**Finding a target defect formation energy among point defects in crystals that contain zinc**

Among 10 point defects in crystals that contain zinc, which one has a defect formation energy of 3.79 eV (within 0.10 eV)? We compute candidates singly with PET-OMAD-S in UPET. The table below lists the maximum shift of a host atom for each candidate, taken from earlier calculations.

```
candidate	crystal structure	defect	max. shift of a host atom (Å)
ZnCd2Te3	I-4m2	Zn-on-Cd antisite, cell of 30 atoms	0.1
Zn2GaCuS4	I-42m	Ga-on-Cu antisite, cell of 32 atoms	0.3
HfZn2	cubic Laves	Zn vacancy, cell of 23 atoms	0.1
MgZnCdHgTe4	I-4	Zn-on-Mg antisite, cell of 32 atoms	0.1
ZnCd2Te2Se	P3m1	Zn vacancy, cell of 23 atoms	0.4
Zn3CdHg3Te7	R3m	Hg-on-Zn antisite (site 3 of 3), cell of 42 atoms	0.1
NaZnSb	P4/nmm	Zn-on-Na antisite, −1.5% biaxial strain in the (001) plane, cell of 24 atoms	0.1
Zn6Te5Se	P31m	Zn vacancy (site 3 of 3), cell of 35 atoms	0.2
Zn2Cd2SeS3	P3m1	Zn vacancy (next to 3 S and 1 Se), cell of 31 atoms	0.2
MgZn3S4	P3m1	S vacancy (site 3 of 4), +1% biaxial strain in the (0001) plane, cell of 31 atoms	0.5
```

We let earlier results guide the choice: for point defects in crystals that contain zinc, the defect formation energy is mostly higher where the maximum shift of a host atom is larger.

A first calculation for the Ga-on-Cu antisite in Zn2GaCuS4 yields 1.85 eV. That is too low, so we take a crystal with a larger maximum shift of a host atom: the S vacancy in MgZn3S4, with 0.5 Å. It gives 3.84 eV. This meets the target 3.79 eV, so this crystal is the one we look for. The search ends after two runs.